# Finding the pressure that gives MgZnO2 (R3m) a wanted minimum direct gap

Question: what pressure gives MgZnO2 (R3m) a minimum direct gap of 1.45 eV, within 0.01 eV? Runs at several settings with PBEsol in Quantum ESPRESSO answer it. Only the following settings can be run: 0, 2, 4, 6 and 8 GPa.

Starting at 0 GPa, the value comes out as 1.43 eV. First run: extreme setting, value too low. Only the settings on one side remain, so 2 GPa comes next. Result: 1.45 eV. This is within the tolerance, so the search stops here.